Among 11 crystals that contain germanium, we want one whose band gap is 1.7 eV, within 0.1 eV. The band gap is calculated for each candidate in turn, with WC in GPAW. All structures used here come from an earlier relaxation with r2SCAN. We already have the mean atomic mass for all candidates, as shown in the table.

| candidate | structure | mean atomic mass (u) |
|---|---|---|
| Sr6GeO8 | Fm-3m | 48 |
| HfCo5NiGe6 | Cmm2 | 74 |
| SiGe5N8 | I-4 | 36 |
| Si2GeSnO8 | P1 | 31 |
| MnGeO3 | R-3 | 35 |
| K3AuSi3Ge | Pmn2_1 | 59 |
| Si2GeN4 | P2_1/m | 26 |
| GePb5C4 | P3m1 | 116 |
| GeTe | rock salt | 100 |
| Ni3PdSi3Ge | Pm | 55 |
| SiGe | Pmna | 50 |

For crystals that contain germanium, earlier results point to a trend: as the mean atomic mass goes up, the band gap mostly goes down. So a higher mean atomic mass suggests a smaller band gap, and we pick accordingly.

1. We start with GeTe. Its band gap is 0.3 eV.
2. That is too low, so we move to a crystal with a lower mean atomic mass: K3AuSi3Ge, at 59 u. It gives 0.8 eV.
3. Below target, so on to SiGe5N8, where the mean atomic mass is lower (36 u). It gives 2.3 eV.
4. A linear estimate from the last two points lands at about 45 u for mean atomic mass. The closest remaining candidate is Sr6GeO8 (48 u), which gives 1.7 eV.

This is the crystal we were looking for, so the search stops after four runs.